A target Young's modulus among crystals of space group P-6m2 that contain silver

Target: a Young's modulus of 85 GPa, within 3 GPa, among 14 crystals of space group P-6m2 that contain silver. Candidates were calculated one by one with EAM in LAMMPS 22 Jul 2025. The volume per atom of each candidate is already known from earlier calculations:

```
candidate  volume per atom (Å³)
Ag3Pd                     16.49
Co2CuAg                   13.02
CoCu2Ag                   13.32
CoCuAg2                   14.58
Co3Ag                     12.78
TiCo2Ag                   14.38
CoAg3                     15.67
Co2AgPd                   13.74
NiAg9                     16.69
AgAu2Pt                   16.50
Co6NiAg                   11.98
Al7Ag                     16.96
NiAg3                     15.90
AlAg                      17.03
```

Going by earlier results for crystals of space group P-6m2 that contain silver, candidates with a larger volume per atom should mostly have a lower Young's modulus, so the choice is made on that basis.

1. We began with Co3Ag, which gives 139 GPa.
2. The result is above the target, so we moved to AgAu2Pt, whose volume per atom is larger at 16.50 Å³. It gives 93 GPa.
3. Above the target, hence a larger volume per atom: Al7Ag, with 16.96 Å³, gives 71 GPa.
4. From the last two runs, a linear estimate points to a volume per atom of about 16.67 Å³. NiAg9, with 16.69 Å³, is closest among the rest and yields 88 GPa.

This crystal matches the target of 85 GPa, and the search stops.